We want the volume per atom of HgTe (zinc blende) to be 26.886 Å³, within 0.500 Å³. The question is which share of Te replaced by S gives this. Calculations with PBE in GPAW answer it. A calculation is possible at 0, 25, 50, 75 and 100 %, but at no other setting.

We start at 50 %. The result is 31.680 Å³.

We are too high, but one run cannot show the way. The next run is at 100 %. It gives 27.052 Å³. This meets the target of 26.886 Å³ within the tolerance. The search took two runs.